### Screening crystals of space group R3 for a wanted band gap

This search covers 12 crystals of space group R3 and looks for a band gap of 6.138 eV within 0.200 eV, using HSE06 as implemented in the unnamed code for one candidate after another. Before these calculations, all structures had been relaxed with PBEsol.

For every candidate we already know the mean atomic mass. It is listed below.

| candidate | mean atomic mass (u) |
|---|---|
| Al3InO6 | 29.18 |
| ZnCdSn2O6 | 51.12 |
| GaFe2BiO6 | 48.64 |
| MgSc2HfO6 | 38.87 |
| Li2TaNbO6 | 38.37 |
| Co4Si3Ge | 49.08 |
| LaAl2GaO6 | 35.86 |
| SrGaSb | 93.03 |
| MgZnW2O6 | 55.34 |
| Al2FeBiO6 | 41.48 |
| Sc2FeCoO6 | 30.07 |
| BaScAlB2O7 | 28.57 |

A useful guide for crystals of space group R3: in earlier results, a higher mean atomic mass mostly came with a smaller band gap. We choose candidates with this in mind.

1. First up is MgZnW2O6, with a result of 0.000 eV.
2. That is too low, so next we take a crystal with a lower mean atomic mass: BaScAlB2O7, whose mean atomic mass is 28.57 u. It gives 6.167 eV.

That meets the target of 6.138 eV within the tolerance, and the search stops here.